**Selecting a crystal with a set ionisation energy from films with (110) faces**

Among 13 films with (110) faces, the workflow seeks one with an ionisation energy within 0.08 eV of 5.28 eV, calculating the ionisation energy with HSE06@PBE in GPAW 26.7.0 for one candidate at a time. Crystal structures come from a prior relaxation with PBEsol. The band gap of every candidate is known from earlier calculations and is listed below.

```
candidate,crystal structure,film,band gap (eV)
CdSe(110),–,"9 Å, Se at the surface",2.155
PbTe(110),rock salt,9.1 Å,1.290
MgSe(110),zinc blende,8.4 Å,3.737
BP(110),zinc blende,9.6 Å,1.213
ZnF2(110),rutile,13.3 Å,5.526
CsTlICl(110),P4mm,10.2 Å,3.414
RbInS2(110),I-42d,10.4 Å,3.117
BaSrS2(110),–,"8 Å, Ba at the surface",2.984
InP(110),zinc blende,16.7 Å,1.655
CdTe(110),zinc blende,9.1 Å,2.138
GaAs(110),zinc blende,10.1 Å,1.310
BAs(110),zinc blende,10.1 Å,1.147
CsF(110),rock salt,8.4 Å,6.187
```

The choice is guided by earlier results for films with (110) faces: a larger band gap there mostly comes with a higher ionisation energy.

The search starts with PbTe(110), whose ionisation energy comes out as 4.95 eV. Too low. A candidate with a larger band gap is next, InP(110) (1.655 eV), which gives 5.56 eV. From a straight line through the last two runs, the target lies near a band gap of 1.487 eV. GaAs(110) (1.310 eV) is nearest among the rest and gives 5.27 eV. This crystal is the match, found after three runs.